Which of 11 crystals of three elements has a density of states near the Fermi level of 0.24 states/eV per atom, within 0.03 states/eV per atom? To answer this, the density of states near the Fermi level is calculated candidate by candidate at the WC+SOC level using FLEUR. The calculations employ structures relaxed in advance with PBEsol.

The table below lists the previously known mean atomic mass of each candidate.

```
candidate  structure  mean atomic mass (u)
ZrTaC2          R-3m                  74.0
NiPd2Si6        Immm                  48.9
LuFe2Si2      I4/mmm                  68.6
TaMoC2        P4/mmm                  75.2
AlIn2As3       P-3m1                  80.2
TaSiC2          R-3m                  58.3
TiNbMo2      Heusler                  83.2
Co2NiSi6        Immm                  38.3
TaVC2         P4/mmm                  64.0
GaIn3P4         Pmmm                  67.3
TaNbC2        P4/mmm                  74.5
```

Previous results for crystals of three elements reveal a positive correlation: those with a higher mean atomic mass mostly exhibit a higher density of states near the Fermi level. This informs the order of evaluation.

We begin with TaNbC2, for which the density of states near the Fermi level is 0.33 states/eV per atom.

With the value too high, a lower mean atomic mass is sought, and LuFe2Si2 (68.6 u) is selected. It returns 0.90 states/eV per atom.

For LuFe2Si2, the value departed from the target rather than approaching it, which shows that the mean atomic mass is not the sole factor. Further candidates are considered. Since the result lies above the target, the next candidate should have a lower mean atomic mass. The choice is Co2NiSi6 (38.3 u), giving 0.23 states/eV per atom.

Agreement with 0.24 states/eV per atom is achieved within the tolerance, identifying this crystal as the one sought.